At what biaxial strain in the (001) plane does the band gap of SiO2 (P4_12_12) reach 6.016 eV, within 0.009 eV? Calculations with r2SCAN in VASP 6.6.1 are used to answer this. The structures used here had been relaxed with PBE in a previous step. Calculations are available only at -1.2, 0, +1.2 and +2.4 %.

We start at 0 %, which gives 6.131 eV. Being above the target, this result alone does not show which way to move. A run at -1.2 % gives 6.190 eV.

A linear estimate from the last two runs places the target near +2.3 %. The closest setting that can be run is +2.4 %, and it gives 6.011 eV. This meets the target of 6.016 eV within the tolerance, and no further runs are needed.